Which of these 15 crystals of space group R-3m has a minimum direct gap of 0.99 eV, give or take 0.20 eV? We go through them one by one, computing the minimum direct gap with PBEsol in CP2K 2026.2. To start with, this is the mean nearest-neighbour distance of each candidate from earlier calculations:

| candidate | mean nearest-neighbour distance (Å) |
|---|---|
| LuTlSe2 | 2.923 |
| CsNaF2 | 2.588 |
| Cs4NbGaCl12 | 2.602 |
| GaInN2 | 2.202 |
| Pb2TeSe | 3.139 |
| MgO2 | 1.691 |
| RbNaF2 | 2.510 |
| Ge5Te3Se2 | 2.901 |
| YAgS2 | 2.734 |
| ZrHfO4 | 2.176 |
| LaCuTe2 | 2.993 |
| BaHgF4 | 2.462 |
| KBiO2 | 2.534 |
| K4ZnP2 | 2.825 |
| TiGeO4 | 1.760 |

Among earlier results for crystals of space group R-3m, those with a larger mean nearest-neighbour distance mostly have a smaller minimum direct gap, so that is what guides the choice here.

First up is Pb2TeSe, which gives 0.19 eV. The value is too low. The next choice is therefore LuTlSe2, which has a smaller mean nearest-neighbour distance of 2.923 Å, and its result is 1.60 eV. Following a straight line through the last two results lands at a mean nearest-neighbour distance near 3.016 Å. LaCuTe2, at 2.993 Å, is the nearest remaining match, and it gives 1.03 eV. With that result, close to 0.99 eV, this crystal is the one the search was looking for.